This memo describes a search among 10 crystals of the Cu3Au type that contain iron for a crystal whose minimum optical phonon frequency is 201.7 cm⁻¹, within 4.0 cm⁻¹. Each candidate is calculated in turn with PBEsol in the unnamed plane-wave code.

The table below lists the mean nearest-neighbour distance of every candidate, taken from earlier calculations.

| candidate | mean nearest-neighbour distance (Å) |
|---|---|
| Fe3Au | 2.6181 |
| FePt3 | 2.7275 |
| LiFe3 | 2.4651 |
| Fe3Pd | 2.5955 |
| Fe3Ag | 2.6122 |
| FeCu3 | 2.5311 |
| AlFe3 | 2.5448 |
| Fe3Pt | 2.5970 |
| FeNi3 | 2.4665 |
| ZnFe3 | 2.5284 |

In earlier results for crystals of the Cu3Au type that contain iron, the mean nearest-neighbour distance and the minimum optical phonon frequency mostly move in opposite directions, so that a larger mean nearest-neighbour distance tends to mean a lower minimum optical phonon frequency. The candidates are picked with this in mind.

The search begins with FeNi3. Its minimum optical phonon frequency is 210.6 cm⁻¹.

That is too high. A candidate with a larger mean nearest-neighbour distance is needed, so ZnFe3 (2.5284 Å) comes next and gives 204.1 cm⁻¹.

This meets the target: ZnFe3 gives 204.1 cm⁻¹. In total, two runs were needed.